**Search over pressure for a target lattice parameter a in Al5GaAs3P3 (P3m1)**

At which pressure does Al5GaAs3P3 (P3m1) attain a lattice parameter a of 3.9468 Å, within 0.0040 Å? The question was addressed by a series of CHGNet 0.3.0 calculations in the chgnet package. Only the settings 0, 1, 2 and 4 GPa can be used for the runs.

Starting at 1 GPa gave 3.9229 Å.

As the result is too low and pressure usually shortens the lattice parameters, the search was moved accordingly. With 0 GPa, 3.9449 Å was obtained.

This is within the tolerance of the target, and the search was ended after two runs.